Locating a crystal with a set band gap among crystals that contain lutetium

Among 14 crystals that contain lutetium, a band gap of 3.68 eV, within 0.20 eV, is sought. Each candidate is calculated in turn with SCAN in VASP 6.6.1. Geometries come from a prior relaxation with PBE.

The following table gives the known mean atomic mass of each candidate.

```json
[
  {"candidate": "Lu2TaNbO8", "structure": "P2", "mean atomic mass (u)": 62.65},
  {"candidate": "LuYIr6B4", "structure": "P6/mmm", "mean atomic mass (u)": 121.70},
  {"candidate": "LuTaO4", "structure": "C2/c", "mean atomic mass (u)": 69.99},
  {"candidate": "LuYIr6B3C", "structure": "P-6m2", "mean atomic mass (u)": 121.80},
  {"candidate": "LuGa3O6", "structure": "R3", "mean atomic mass (u)": 48.01},
  {"candidate": "LuAlO3", "structure": "I4/mcm", "mean atomic mass (u)": 49.99},
  {"candidate": "Lu2CdHg", "structure": "Heusler", "mean atomic mass (u)": 165.74},
  {"candidate": "Lu3TaO7", "structure": "Cmmm", "mean atomic mass (u)": 74.35},
  {"candidate": "Lu2Si2O7", "structure": "C2/m", "mean atomic mass (u)": 47.10},
  {"candidate": "LuYIr6C4", "structure": "P6/mmm", "mean atomic mass (u)": 122.10},
  {"candidate": "LuBO3", "structure": "R-3c", "mean atomic mass (u)": 46.76},
  {"candidate": "LuAl2BiO6", "structure": "R3", "mean atomic mass (u)": 53.39},
  {"candidate": "LaLuF6", "structure": "P2/m", "mean atomic mass (u)": 53.48},
  {"candidate": "LuTe", "structure": "NiAs type", "mean atomic mass (u)": 151.28}
]
```

For crystals that contain lutetium, earlier results link a higher mean atomic mass to a smaller band gap in most cases. The choice follows this rule.

The first candidate is LuYIr6B3C, with a band gap of 0.00 eV. The value lies below the target, so Lu2TaNbO8 is chosen for its lower mean atomic mass, 62.65 u. It yields 3.95 eV. Following a linear estimate, the target should lie at a mean atomic mass of about 66.69 u. No remaining crystal is closer to this than LuTaO4, at 69.99 u. Its result is 4.47 eV. The result for LuTaO4 moved away from the target, against the rule of thumb, so mean atomic mass is not all that counts. To bring the result down, I turned to Lu3TaO7, which has a higher mean atomic mass of 74.35 u. Its result is 3.62 eV. That is close enough to the target, and this crystal is the one looked for.